Pressure needed for a given mean nearest-neighbour distance in GaNi2Cu2Ag3 (Pmmm)

Question: at which pressure does the mean nearest-neighbour distance of GaNi2Cu2Ag3 (Pmmm) reach 2.5884 Å, within 0.0030 Å? Calculations with PBE in VASP answer it. Only the settings 0, 3, 6, 9 and 12 GPa are available for runs.

The first run, at 12 GPa, gives 2.5606 Å. So far the value is too low, and pressure usually brings the atoms closer together. Hence the next run uses 9 GPa. Result: 2.5737 Å.

The last two runs give a linear estimate of about 5.6 GPa. At 6 GPa, the nearest available setting, the result is 2.5880 Å. That is within the tolerance. The search stops here, after three runs.